This exercise looks for an electron affinity of 3.965 eV, within 0.070 eV, among 12 films that contain aluminium. Candidates are run one after the other with vdW-DF-cx in SIESTA 5.4.2. The crystal structures were relaxed with PBE before these calculations. The table below lists the band gap of each candidate from earlier calculations.

| candidate | crystal structure | film | band gap (eV) |
|---|---|---|---|
| Al4InSb5(100) | Imm2 | 6.7 Å | 0.2 |
| AlBN2(11-20) | P3m1 | 7.1 Å | 2.1 |
| ScAl2InO6(001) | P2_1/c | 7.7 Å | 1.2 |
| TaAlN2O(010) | Cc | 12.2 Å | 1.4 |
| Al2O3(110) | C2/m | 11.4 Å | 3.2 |
| Ga3AlN4(10-10) | – | 11 Å, Al at the surface | 1.6 |
| Sc2Al3N5(11-20) | – | 8 Å, Sc at the surface | 2.3 |
| Al4SiC2(11-20) | R-3m | 3.6 Å | 0.7 |
| Al3In2N5(11-20) | – | 8 Å, In at the surface | 1.0 |
| Al3Ga2N5(11-20) | – | 8 Å, Ga at the surface | 2.4 |
| AlN(11-20) | wurtzite | 9.4 Å | 3.0 |
| AlGa2SbAs2(100) | I-4m2 | 8.4 Å | 0.9 |

Earlier results for films that contain aluminium show that those with a larger band gap mostly have a smaller electron affinity. This guides the choice of the next candidate. The first candidate is Al3Ga2N5(11-20). Its electron affinity comes out as 3.578 eV. We need a higher value and therefore a smaller band gap. The next candidate, AlBN2(11-20) (2.1 eV), yields 2.925 eV. Against expectation, AlBN2(11-20) moved the result away from the target. The band gap alone does not decide, and the search continues. We need a higher value and therefore a smaller band gap. The next candidate, Al3In2N5(11-20) (1.0 eV), yields 3.961 eV. The search ends with this crystal, which meets the target after three runs.